**Setting the electron affinity of InP (wurtzite) with the thickness of a film with (10-10) faces: a worked example**

The target is an electron affinity of 4.196 eV for InP (wurtzite). A deviation of up to 0.030 eV is acceptable. We change the thickness of a film with (10-10) faces and calculate with PBEsol in GPAW. Keep in mind that only a few settings are available. They are 3.6, 7.2, 10.8 and 14.4 Å.

First we try 7.2 Å. We obtain 4.010 eV. The target is higher than this. With only one run, the direction is unknown. So we also calculate at 3.6 Å, which yields 3.555 eV. That step took us away from the target. We turn around and try 10.8 Å. We get 4.124 eV. The direction was correct, but the step was too small. So we try 14.4 Å. The result is 4.215 eV. The result is close enough to the target of 4.196 eV. We can stop the search now.